We want to find the shear strain between [001] and [110] at which ZnS (zinc blende) has a minimum direct gap of 2.08 eV, allowing 0.01 eV either way. Each run is a calculation with PBE+D4 in CP2K. Runs are available at 0, +1.2, +2.4 and +3.6 % and at no other settings.

A first calculation at +3.6 % yields 2.00 eV.

The value from the first run, made at the end of the range, is too low. The remaining settings all lie on one side, so +1.2 % comes next. It yields 2.08 eV. This lies within the tolerance, so we are done.